## Ni3Pt (Cu3Au type): adjusting the biaxial strain in the (111) plane to match a given Sommerfeld coefficient

In this exercise we ask at which biaxial strain in the (111) plane the Sommerfeld coefficient of Ni3Pt (Cu3Au type) reaches 9.0 mJ/(K²·mol of atoms), within 0.1 mJ/(K²·mol of atoms). We answer it with PBEsol+DMFT calculations in w2dynamics 1.1.5 on the bands of Quantum ESPRESSO 7.5. All crystal structures were first relaxed with PBEsol, and the calculations were then done on those structures. DMFT describes the paramagnet at 600 K. For this exercise, a calculation can be done at -1, 0, +1 and +2 %, but not in between or beyond these values.

Run one is at 0 % and yields 9.5 mJ/(K²·mol of atoms).

We are above the target and need a second point to find the direction. At +2 %, the result is 10.4 mJ/(K²·mol of atoms).

A linear estimate from the last two runs puts the target at roughly −1.1 %. The nearest setting we can use is −1 %, which gives 9.0 mJ/(K²·mol of atoms).

That is close enough to the target of 9.0 mJ/(K²·mol of atoms), and we can stop.

To keep track of the steps, the following table gives each run in turn, starting with the first.

| strain (%) | Sommerfeld coefficient γ (mJ/(K²·mol of atoms)) |
|---|---|
| 0 | 9.5 |
| 2 | 10.4 |
| −1 | 9.0 |